For Si5Ge3 (P-43m), I searched for the pressure that sets its density to 3.59 g/cm³, within 0.01 g/cm³, using PET-MAD-S 1.6 in UPET. The settings available to me were limited to 0, 0.5, 1, 1.5 and 2 GPa.

At 0 GPa, the result is 3.53 g/cm³. So far the value was too low. It is well established that pressure raises the density, so the next setting to try was 0.5 GPa, and it gave 3.55 g/cm³. A straight line through the last two runs reaches the target at about 1.50 GPa. The nearest setting available is 1.5 GPa, and it gives 3.59 g/cm³. This falls within the tolerance, and I stopped there.